This entry seeks the strain along [001] under uniaxial stress at which ZrHf2SnO8 (P1) has a band gap of 3.445 eV. A deviation of 0.008 eV is accepted. The runs use PBEsol in VASP 6.6.1. Each run must use one of the settings 0, +0.8, +1.6 and +2.4 %.

At 0 % the result is 3.381 eV. The first setting tried was the outermost one available. The value it produced was too low. Only one direction is left open. The next run uses +0.8 % and returns 3.448 eV. This lies within the tolerance, and the search ends.